Suppose a density of 3.314 g/cm³ is required, within 0.100 g/cm³. Which of 14 crystals of space group I-4 provides it? We calculate candidates one at a time, using GPAW with WC. The mean atomic mass of each candidate is already known and listed below.

| candidate | mean atomic mass (u) |
|---|---|
| Be2GeSnAs4 | 63.6 |
| In4Sb2AsP | 101.1 |
| ZnCdSn2Sb4 | 112.8 |
| In2CdTe4 | 121.8 |
| Ga4Sb2AsP | 78.5 |
| CdCuAgSiSe4 | 78.5 |
| SnSiO4 | 35.1 |
| Al4Sb2AsP | 57.2 |
| In2CuAgS4 | 66.2 |
| AlGa4As5 | 68.0 |
| TlCu2BSe4 | 82.3 |
| BSbO4 | 32.8 |
| GaPO4 | 27.4 |
| CaIn2Te4 | 111.4 |

Here we rely on earlier results for crystals of space group I-4, in which a higher mean atomic mass mostly goes together with a higher density.

A first calculation on Al4Sb2AsP returns 3.783 g/cm³. To bring the value down, SnSiO4 is calculated (mean atomic mass 35.1 u, lower): 3.252 g/cm³. That result matches the target of 3.314 g/cm³, and the search stops after two runs.